## How a crystal with a target effective electron mass is picked out from crystals of space group P2_1/m

Here it is shown how one of 12 crystals of space group P2_1/m can be found with an effective electron mass within 0.030 mₑ of 0.694 mₑ. Each calculation is made with r2SCAN in GPAW 26.7.0 and covers a single candidate.

Before the search is started, the known values of band gap for the candidates are listed, taken from earlier calculations.

| candidate | band gap (eV) |
|---|---|
| Ba2HI2F | 3.962 |
| SiGe | 0.714 |
| CdSnO2 | 0.744 |
| KPH2 | 2.498 |
| ZrHfSe4 | 0.942 |
| SnSO3 | 3.288 |
| Na2ScPCO7 | 5.014 |
| HfTiS4 | 0.877 |
| Ge2SnN4 | 1.664 |
| Rb2Li2SeS | 3.137 |
| PbSO3 | 3.710 |
| Y2O3 | 3.345 |

For crystals of space group P2_1/m, the band gap and the effective electron mass have mostly risen together in earlier results: a larger band gap went with a larger effective electron mass. The next candidate is chosen on this basis.

To begin with, the effective electron mass of Rb2Li2SeS is calculated. It is 0.314 mₑ.

The value is too low. The next candidate is therefore PbSO3, whose band gap of 3.710 eV is larger, and 0.704 mₑ is found for it.

The crystal that was sought has thus been found.